**Pt2Si (I4/mmm): pressure required for a target Fermi velocity**

Question: at which pressure does the Fermi velocity of Pt2Si (I4/mmm) reach 11.168 ×10⁵ m/s, within 0.004 ×10⁵ m/s? Answered by calculations with r2SCAN in the unnamed plane-wave code. Runs can be set up at 0, 1.5, 3 and 6 GPa. Intermediate settings are not possible.

The first calculation, at 0 GPa, yields 11.193 ×10⁵ m/s. The starting setting was the end of the available range, and its value was too high. The search can move in one direction only. Next: 1.5 GPa, giving 11.167 ×10⁵ m/s. The target was 11.168 ×10⁵ m/s, and this result is within tolerance. Done. Exactly 11.168 ×10⁵ m/s would lie at about 1.44 GPa, interpolated from the runs.